The search covers 13 crystals of space group R-3m that contain fluorine. Target: a transverse speed of sound of 2.884 km/s, within 0.060 km/s. Each run is one SevenNet-0 calculation in SevenNet for one candidate.

For every candidate, we already know the mean atomic mass:

| candidate | mean atomic mass (u) |
|---|---|
| BaPbF6 | 57 |
| CsNaF2 | 48 |
| Cs2ClF | 80 |
| NaInF4 | 36 |
| LiScF4 | 21 |
| CdSnF4 | 51 |
| NaScF4 | 24 |
| LiTlF4 | 48 |
| AgHF2 | 37 |
| ScAgF4 | 38 |
| NaYF4 | 31 |
| KYF4 | 34 |
| LiSbF4 | 34 |

Earlier results for crystals of space group R-3m that contain fluorine give a useful rule. A higher mean atomic mass mostly comes with a lower transverse speed of sound. So the mean atomic mass guides the choice.

We start with NaInF4. The result is 2.223 km/s.

Since the result is too low, we choose a crystal with a lower mean atomic mass. This is LiScF4, at 21 u. Its result is 2.859 km/s.

So this is the crystal we were looking for.